Candidates from crystals that contain indium with a required shear modulus

Among 12 crystals that contain indium, one with a shear modulus of 34.66 GPa (tolerance 4.00 GPa) is sought. Candidates are calculated one after the other with PBEsol in VASP.

The table below gives the formation energy of the candidates, as obtained in earlier calculations.

```
candidate,formation energy (eV/atom)
In2Cu3RhO6 (C2/m),-1.03
Al2GaIn2As5 (Cm),-0.30
YScInN3 (Pmmm),-1.23
In3SbAsP (Cm),-0.14
KIn2TlC2 (P-6m2),0.85
LuGaIn2O6 (P-6m2),-2.14
In5SbP4 (R3m),-0.14
GaInAsP (Pmm2),-0.25
Al2GaIn3Sb6 (P-4m2),-0.08
YGaIn2N4 (Pm),-0.52
Al3InN4 (P4/mmm),-0.84
LiIn2Ir (Heusler),-0.34
```

Earlier results for crystals that contain indium show that those with a higher formation energy mostly have a lower shear modulus. This guides the choice of the next candidate.

We start with Al3InN4, which gives 160.70 GPa. The result lies above the target. We therefore move to a higher formation energy and calculate KIn2TlC2 (0.85 eV/atom), which yields 26.43 GPa. The result lies below the target. We therefore move to a lower formation energy and calculate Al2GaIn3Sb6 (-0.08 eV/atom), which yields 24.48 GPa. The result for Al2GaIn3Sb6 moved away from the target, against the rule of thumb. The formation energy is evidently not all that counts, and the search continues. Since the value is too low, the next candidate is GaInAsP, with a lower formation energy of -0.25 eV/atom. Its result is 36.44 GPa. GaInAsP meets the target with 36.44 GPa.